Our goal here is a minimum direct gap of 2.853 eV for Mg4SiSnO8 (P3m1), within 0.006 eV. We vary the strain along [0001] under uniaxial stress and calculate each setting with PBEsol in VASP. The settings we can actually compute are 0, +0.5, +1 and +1.5 %, and that is the full list.

Running first at 0 %, we get 2.928 eV.
Starting at an end of the range, we get a value that is too high. That leaves one direction to search in. +0.5 % comes next and gives 2.900 eV.
The linear estimate from the last two runs puts the target at about +1.34 %. So we go to +1.5 %, the nearest setting we have, which gives 2.838 eV.
With the target trapped between +0.5 % and +1.5 %, we run +1 % next, which gives 2.870 eV.
The target of 2.853 eV falls between the results for +1 % and +1.5 %, two neighbouring settings, but neither result lands within the tolerance. The closer one is +1.5 %, at 2.838 eV. If we draw a straight line between the two results, it reaches 2.853 eV at about +1.27 %.

Let's put every run in one table, in the order we made them.

```
strain (%)  minimum direct gap (eV)
0                             2.928
0.5                           2.900
1.5                           2.838
1                             2.870
```